Setting the strain normal to the plane of IrRu3O8 (Cmmm) by adjustment of biaxial strain in the (010) plane

For IrRu3O8 (Cmmm), the biaxial strain in the (010) plane is varied until the calculated strain normal to the plane equals -0.516 % within 0.100 %. All runs use PBE in VASP. Calculations are available only at the following settings: -2, -1, +1 and +2 %.

The search begins at -2 %, which gives 1.063 %. With the result too high, the next setting is chosen on the side indicated by physics: a crystal that is stretched in a plane usually gets thinner across it. The run at +1 % returns -0.490 %. This satisfies the tolerance, and the search is concluded.